Among 8 crystals of four elements, the task is to find a crystal whose mean nearest-neighbour distance is 2.35 Å to within 0.02 Å. The mean nearest-neighbour distance is calculated with HSE06, in VASP 6.6.1, candidate by candidate. The candidates are listed below with their mean atomic mass, which is already known.

| candidate | mean atomic mass (u) |
|---|---|
| Be2Cd3Se4S (I-4m2) | 70.32 |
| Cu4SiGeS6 (P1) | 45.60 |
| NaFeSb2O6 (R3) | 41.83 |
| AlGaAg2S4 (I-42m) | 55.09 |
| GaAgHg2Te4 (I-42m) | 136.15 |
| Mg2Zn2SeS3 (R3m) | 44.32 |
| MgIn2SnAs4 (I-4) | 84.04 |
| CdSiAsP (Cc) | 61.60 |

In crystals of four elements, as earlier results show, a larger mean nearest-neighbour distance mostly accompanies a higher mean atomic mass. The search uses this as a guide. First comes Cu4SiGeS6. Its mean nearest-neighbour distance is 2.20 Å. As the value is below the target, Be2Cd3Se4S is chosen next for its higher mean atomic mass of 70.32 u. It yields 2.44 Å. A straight line through the last two results puts the target at a mean atomic mass of about 61.05 u. Of those left, CdSiAsP comes nearest (61.60 u) and gives 2.36 Å. The search ends with this crystal, which meets the target after three runs.